This search looks for the pressure that brings the lattice parameter b of Hf3P2Se2S (Amm2) to 12.5711 Å, to within 0.0100 Å, using PET-OMat-S in UPET 0.3.1. Because runs can only be performed at 0, 1.5, 3, 4.5 and 6 GPa, the question comes down to choosing among these settings.

To begin with, a run at 0 GPa gives 12.5980 Å. So far the result is too high. Physics offers a guide here: pressure usually shortens the lattice parameters. Following that hint, the next run uses 3 GPa and yields 12.4990 Å. A linear estimate from the last two runs points to roughly 0.8 GPa, so the next run uses the nearest available setting, 1.5 GPa, and yields 12.5464 Å. In the end no setting hits the mark. The neighbouring settings 0 GPa and 1.5 GPa give results that bracket the target of 12.5711 Å, yet neither falls within the tolerance. The closer of the two is 1.5 GPa, at 12.5464 Å, and a straight line between the two results would reach the target at roughly 0.8 GPa.